This section determines the biaxial strain in the (0001) plane that gives NiAs (NiAs type) a density of states near the Fermi level of 0.55 states/eV per atom, within 0.01 states/eV per atom, from LDA calculations in GPAW. The available settings are limited to -2, -1, 0, +1 and +2 %.

We start at -1 % and obtain 0.52 states/eV per atom. The value falls short of the target. To find the direction, we run a second calculation at +1 %, which gives 0.58 states/eV per atom. The last two runs define a straight line that meets the target at about 0.0 %. We therefore calculate at 0 %, the nearest option, which gives 0.55 states/eV per atom. The search therefore ends after three runs, since the result falls within the tolerance.